### Which of the films with (100) faces that contain silicon has the wanted work function?

We look for a crystal with a work function of 3.53 eV, within 0.03 eV. There are 9 films with (100) faces that contain silicon to choose from. Each candidate is calculated on its own, with PBEsol in the unnamed code.

Earlier calculations give the mean nearest-neighbour distance of each candidate. The table lists them.

```
candidate	crystal structure	film	mean nearest-neighbour distance (Å)
PtSi(100)	Pnma	13.9 Å	2.39
NiPdSi2(100)	Pmn2_1	11.9 Å	2.30
ZrTi2Si3(100)	–	11 Å, Zr at the surface	2.65
Pt4Si2GeSn(100)	–	7 Å, Sn at the surface	2.43
TiTaSi2Ge2(100)	C2	8.5 Å	2.56
TiPt4Si2Ge(100)	–	7 Å, Ti at the surface	2.43
Ti2CoIrSi4(100)	–	8 Å, Co at the surface	2.37
TaW2Si6(100)	C2/m	15.8 Å	2.58
CoNiSi4(100)	C2/m	6.2 Å	2.27
```

This rule holds for films with (100) faces that contain silicon in earlier results: if the mean nearest-neighbour distance is larger, the work function is mostly smaller. It guides the search.

First we calculate Ti2CoIrSi4(100). Its work function is 4.70 eV. The result is too high. Next comes a crystal with a larger mean nearest-neighbour distance. We take ZrTi2Si3(100) (2.65 Å) and get 3.51 eV. This is the crystal we were looking for.